I want to find the strain along [100] under uniaxial stress at which Ti3Nb2N5 (I4/mmm) has a volume per atom of 9.87 Å³, within 0.01 Å³. For this, I run PBEsol calculations in VASP 6.6.1. The set of settings I can compute is fixed to 0, +1, +2 and +3 %, and no other setting can be checked.

I begin with a run at 0 % and obtain 9.83 Å³. So far the value is too low. It is known that stretching a crystal usually gives it more volume. I therefore choose +2 % as the next setting and obtain 9.92 Å³. Drawing a straight line through the last two runs puts the target at roughly +0.9 %. I take +1 %, the nearest available, and get 9.87 Å³. This is within the tolerance, so I stop here.